## Finding the pressure that gives Al3Pt2 (P-3m1) a target lattice parameter a

The aim of this search is to find the pressure at which the lattice parameter a of Al3Pt2 (P-3m1) reaches 4.12 Å, within 0.01 Å. Each run is a PBEsol calculation in VASP 6.6.1. Calculations are possible at 0, 5, 10 and 20 GPa. Settings in between these values are not covered.

The starting point is 0 GPa, and the result there is 4.20 Å. So far the value is too high. It is known that pressure usually shortens the lattice parameters, and this points to 10 GPa as the next setting. The run there returns 4.13 Å. The search is complete after two runs, because this value is within the tolerance.